**Search for the biaxial strain in the (0001) plane that gives NbReSe2S2 (R3m) a target density**

The question is at which biaxial strain in the (0001) plane the density of NbReSe2S2 (R3m) reaches 7.20 g/cm³, within 0.02 g/cm³. Calculations with PBE+D3(BJ) in VASP answer it. No runs can be made at settings other than 0, +1, +2 and +3 %.

The search starts at 0 %. The result is 7.48 g/cm³. The current value is too high. It is known that stretching a crystal usually lowers its density. The next setting is chosen on that basis. The run uses +1 %. It gives 7.35 g/cm³. By a straight line through the last two points, the target lies near +2.2 %. +2 % is the nearest setting available. It yields 7.21 g/cm³. This value is within the tolerance around the target of 7.20 g/cm³. The search is complete after three runs.

All runs from this protocol are collected in the following table. They appear in the order of execution.

| strain (%) | density (g/cm³) |
|---|---|
| 0 | 7.48 |
| 1 | 7.35 |
| 2 | 7.21 |